For 12 crystals of space group P3m1 I look for a transverse speed of sound of 1.972 km/s, allowing 0.060 km/s. The transverse speed of sound is calculated in VASP with PBEsol, one candidate after another.

From earlier calculations, the candidates have the volumes per atom shown here.

```
candidate  volume per atom (Å³)
Mg3Te2S                   29.44
LuYO3                     12.91
Al2InSb3                  31.02
Hg2SeS                    27.25
AlCuPt2                   14.00
InB2SbP2                  17.94
Mg2HgAs2                  21.47
TaWC                      12.95
Pb3TeSeS                  29.03
GaCuAg                    14.72
CaMgCdSb2                 27.81
WPN                       12.17
```

Earlier results for crystals of space group P3m1 show that those with a larger volume per atom mostly have a lower transverse speed of sound, and I use this to guide the choice. LuYO3 comes first and gives 2.486 km/s. Too high. I therefore pick InB2SbP2, whose volume per atom is larger at 17.94 Å³, and obtain 3.062 km/s. This goes against the rule: InB2SbP2 lies further from the target than before. So volume per atom alone does not settle the matter, and I continue. To bring the value down I take Mg3Te2S, whose volume per atom of 29.44 Å³ is larger. It yields 1.952 km/s. The search is complete after three runs, since this is the crystal sought.